# Finding the strain along [001] under uniaxial stress that gives Nb3CN2 (C2/m) a set volume per atom

At which strain along [001] under uniaxial stress does Nb3CN2 (C2/m) reach a volume per atom of 11.109 Å³, within 0.008 Å³? PET-MAD-S 1.6 calculations in UPET answer this. The search is restricted to the settings 0, +1.2, +2.4 and +3.6 %.

At +3.6 %: 11.164 Å³. Stretching a crystal usually gives it more volume. With the value too high, the search moves to +1.2 %, which gives 11.052 Å³. Drawing a straight line through the last two results gives roughly +2.4 %. The closest setting, +2.4 %, yields 11.107 Å³. The target of 11.109 Å³ is met within the tolerance, and the search stops here.